Selecting crystals that contain carbon by minimum direct gap

Which of 8 crystals that contain carbon has a minimum direct gap of 0.67 eV, within 0.10 eV? Candidates are calculated one after another with PBEsol+SOC in GPAW 26.7.0. All structures were first relaxed with PBE. The mean atomic mass of each candidate is already known:

| candidate | mean atomic mass (u) |
|---|---|
| SnC (zinc blende) | 65 |
| TiSiC2 (P3m1) | 25 |
| SnC (P6_3mc) | 65 |
| SiC (P6_3mc) | 20 |
| ZrSiC2 (P3m1) | 36 |
| HfSiC2 (P3m1) | 58 |
| ZrSiC2 (R3m) | 36 |
| SiC (zinc blende) | 20 |

Within crystals that contain carbon, earlier results link a higher mean atomic mass to a smaller minimum direct gap in most cases, which guides the choice of candidates.

1. The search opens with TiSiC2, whose minimum direct gap comes out as 1.29 eV.
2. Too high a value calls for a higher mean atomic mass. The candidate ZrSiC2 (P3m1), with 36 u, is calculated next and gives 1.16 eV.
3. With the result too high, HfSiC2 is chosen for its higher mean atomic mass of 58 u. It returns 1.12 eV.
4. Since the result exceeds the target, SnC (zinc blende) follows, its mean atomic mass being higher at 65 u. The result is 0.57 eV.

This crystal matches the target of 0.67 eV and is the one that was looked for. The search ends after four runs.